## Setting pressure so that ZnSiN2 (P-6m2) has the wanted Fermi velocity

PBE+D3(BJ) calculations in VASP are used to find the pressure at which ZnSiN2 (P-6m2) has a Fermi velocity of 5.15 ×10⁵ m/s, to within 0.01 ×10⁵ m/s. Runs are limited to 0, 1.5, 3 and 6 GPa.

Initial setting 0 GPa gives 4.99 ×10⁵ m/s. First run at an extreme setting: the value is too low. All remaining settings lie on one side of it. Next is 3 GPa, with a result of 5.15 ×10⁵ m/s. That is near enough to 5.15 ×10⁵ m/s, so the search ends after two runs.